We look for the pressure at which the minimum direct gap of Al2B2AsN3 (Pmm2) equals 0.25 eV, allowing a tolerance of 0.05 eV. The answer comes from calculations with rev-vdW-DF2 in CP2K. Before these calculations, the structures had been relaxed with another method, rVV10. Keep in mind that runs exist only for 0, 2, 4, 6 and 8 GPa, so the answer must be one of these settings.

At 2 GPa, the starting point, the result is 0.93 eV. This is too high, and with only one run it is not yet clear which way to go. A second run is therefore made at 0 GPa, giving 1.24 eV. From the last two runs, a linear estimate places the target at roughly 6.4 GPa. The next run is at 6 GPa, the closest available setting, and yields 0.44 eV. The last two results, joined by a straight line, reach the target at about 7.4 GPa. Taking the nearest available setting, 8 GPa, gives 0.25 eV. The value is within the tolerance, which completes the search after four runs.

The following table gathers the runs from the text above, kept in the order in which they were done.

```
pressure (GPa)  minimum direct gap (eV)
2                                  0.93
0                                  1.24
6                                  0.44
8                                  0.25
```